## Finding the biaxial strain in the (001) plane that gives CeAlSn (I4_1md) a target mean nearest-neighbour distance

For CeAlSn (I4_1md), I searched for the biaxial strain in the (001) plane that brings the mean nearest-neighbour distance to 2.8441 Å ± 0.0010 Å. All runs used PET-OMat-S in UPET 0.3.1. Calculations can be carried out at -2.4, -1.6, -0.8 and 0 % and at no other setting.

I began with a run at 0 %, which gave 2.8606 Å. The value so far is too high. Since stretching a crystal usually moves its atoms apart, I moved to -1.6 %, which gave 2.8446 Å. The result lies within the tolerance of the target, so no further runs are needed.